Finding the strain along [100] under uniaxial stress that gives BiSb3Te3S3 (R3m) a chosen volume per atom

Using PBE+D3(BJ) in the unnamed plane-wave code, we search for the strain along [100] under uniaxial stress that gives BiSb3Te3S3 (R3m) a volume per atom of 27.83 Å³, within 0.01 Å³. The choice is limited to -3, -2, -1 and 0 %, because runs were possible only at these settings.

A first run at −2 % results in 27.65 Å³. Up to this point the value was too low. It is known that stretching a crystal usually gives it more volume, so the search moved to −1 % and obtained 27.74 Å³. A linear estimate from the last two runs puts the target at about 0.0 %, so the next run is at 0 %, the nearest setting available. It gives 27.83 Å³. The result lies close enough to 27.83 Å³ to count as a match, and the search stopped here.